Which of the point defects in crystals that contain magnesium reaches the target substitution energy

Among 8 point defects in crystals that contain magnesium, we look for a substitution energy of 5.89 eV, within 0.20 eV, and run HSE06 in VASP 6.6.1 on one candidate at a time. From earlier calculations, the distance to the site's neighbours of each candidate is known:

| candidate | crystal structure | defect | mean distance to neighbours (Å) |
|---|---|---|---|
| Mg8SiGe3 | Pm-3m | Sb-doped, cell of 24 atoms | 2.9156 |
| MgO | rock salt | Na-doped, cell of 32 atoms | 2.2158 |
| MgHgTe2 | I-42d | As-doped, cell of 40 atoms | 2.5731 |
| MgSe | zinc blende | W-doped, cell of 54 atoms | 2.5844 |
| MgTe | wurtzite | Ti-doped, cell of 48 atoms | 2.8263 |
| Mg3BN3 | P6_3/mmc | Se-doped, cell of 56 atoms | 2.4296 |
| Mg2Si2AsP3 | C2 | Te-doped, cell of 64 atoms | 2.7057 |
| Ba2MgAs2 | Cmc2_1 | Sr-doped, cell of 30 atoms | 3.2770 |

Earlier work on point defects in crystals that contain magnesium shows the substitution energy mostly falling as the distance to the site's neighbours rises, so candidates with a larger distance to the site's neighbours are expected to have a lower substitution energy.

For Te-doped Mg2Si2AsP3, the first candidate, we obtain a substitution energy of 1.25 eV. The result falls short of the target. We therefore pick Na-doped MgO, whose distance to the site's neighbours is smaller at 2.2158 Å, and obtain 5.76 eV. That matches the target of 5.89 eV, and the search stops after two runs.